# Finding the biaxial strain in the (100) plane that gives Al2Cu (I4/mcm) a set in-plane stress

The task is to set the biaxial strain in the (100) plane so that the in-plane stress of Al2Cu (I4/mcm) is 4.2 GPa, give or take 0.5 GPa. We use r2SCAN calculations in the unnamed code. The runs are limited to -2.4, -1.2, +1.2 and +2.4 %.

At -1.2 %, the first run gives -2.9 GPa. It is known that more stretching needs more tensile stress. The current value is too low, so the next setting was +2.4 %. This run gave 4.2 GPa. That is close enough to the target of 4.2 GPa. The search stops here.